Tuning the density of InSb (zinc blende) by biaxial strain in the (110) plane

This brief looks for the biaxial strain in the (110) plane at which InSb (zinc blende) has a density of 5.842 g/cm³, to within 0.010 g/cm³. The calculations use LDA and are run with SIESTA 5.4.2. For reference, the available settings are -1, 0, +1 and +2 %, and no others.

The first run, at +1 %, gives 5.705 g/cm³.

The value so far is too low. Since stretching a crystal usually lowers its density, the next run moves to −1 %, which gives 5.845 g/cm³.

The result meets the target within the tolerance, which ends the search after two runs.